# Finding a crystal with a given ionisation energy among films that contain hydrogen

The task was to identify, among 11 films that contain hydrogen, a crystal with an ionisation energy of 4.44 eV ± 0.08 eV. I calculated candidates one by one using PBE in CP2K. The geometries come from a prior relaxation with PBEsol. I start from the band gap of the candidates, which earlier calculations have already determined. The values are listed below.

```
candidate       crystal structure                              film  band gap (eV)
Li2HCl(11-20)                R-3m                            15.0 Å           3.87
Mg2OsH6(111)                Fm-3m                            15.3 Å           3.31
BaHCl(100)                 P4/nmm                             6.5 Å           3.17
BaAlSiH(11-20)               P3m1                            10.8 Å           0.45
KHS(010)                   P2_1/m                             9.7 Å           3.13
Si2Ge2H(010)                    –  13 Å, H-capped, H at the surface           0.53
AlHO2(010)                   Pnma                             4.3 Å           3.88
Rb4HCl3(110)               P4/mmm                            16.2 Å           3.10
K4NiPtH4(110)              P4/mmm                             5.7 Å           0.33
CaH2(010)                    Pnma                             3.5 Å           3.36
NaLiH4N2(010)                Fdd2                             8.4 Å           2.36
```

To choose among the candidates, I rely on earlier results for films that contain hydrogen, which show that those with a larger band gap mostly have a higher ionisation energy.

1. I began with Rb4HCl3(110), whose ionisation energy I calculated as 3.93 eV.
2. To bring the value up, I picked CaH2(010), with a larger band gap (3.36 eV), and got 5.13 eV.
3. Linear estimate: band gap of about 3.21 eV. Nearest remaining candidate: BaHCl(100), 3.17 eV. Result: 4.44 eV.

With this result inside the tolerance, I have found the crystal, after three runs.